## Tuning the band gap of WMoSe3S (Pmn2_1) by adjusting the number of layers

For WMoSe3S (Pmn2_1), the aim is a band gap of 1.1 eV within 0.1 eV. The number of layers is varied, and each setting is calculated with HSE06@PBE in GPAW. Structural relaxation had been done separately, with PBE+D3(BJ), prior to the calculations reported here. The calculations are restricted to the following settings: 1, 2, 3 and 4 layers.

The initial setting is 2 layers, and it gives 1.6 eV.

This is too high, and a single run does not show which way to go. A second run at 4 layers gives 1.0 eV.

This lies within the tolerance, which completes the search.